# A search over the biaxial strain in the (0001) plane for the strain normal to the plane of HgTe (P3_221)

This section determines the biaxial strain in the (0001) plane for which HgTe (P3_221) attains a strain normal to the plane of -0.51 %, to within 0.10 %, using r2SCAN calculations in the unnamed code. Only the settings -2, -1, +1 and +2 % are available for the runs.

The initial run is made at -1 % and gives 0.50 %. So far the value is too high. Since a crystal that is stretched in a plane usually gets thinner across it, the next setting should lie on the side that corrects this, and +1 % was chosen. It gave -0.47 %. This is close enough to the target to end the search, which took two runs in total.